Mean nearest-neighbour distance of CrWCN (I-4m2) as a function of pressure: locating a target value

The question addressed here is which pressure gives CrWCN (I-4m2) a mean nearest-neighbour distance of 2.0553 Å, to within 0.0007 Å. Runs are carried out with PBEsol in Quantum ESPRESSO. Only the settings 0, 2, 4 and 6 GPa are available for these runs.

A first calculation at 6 GPa returns 2.0509 Å. The value so far is too low. Since pressure usually brings the atoms closer together, the next setting lies on the side this indicates, and 2 GPa gives 2.0603 Å.

On a linear estimate from the two most recent runs, the target lies near 4.1 GPa. A run at 4 GPa, the nearest available setting, gives 2.0555 Å. The target is reached to within tolerance, and the search ends.

A summary of the runs, in the order in which they were undertaken, is given in the following table.

| pressure (GPa) | mean nearest-neighbour distance (Å) |
|---|---|
| 6 | 2.0509 |
| 2 | 2.0603 |
| 4 | 2.0555 |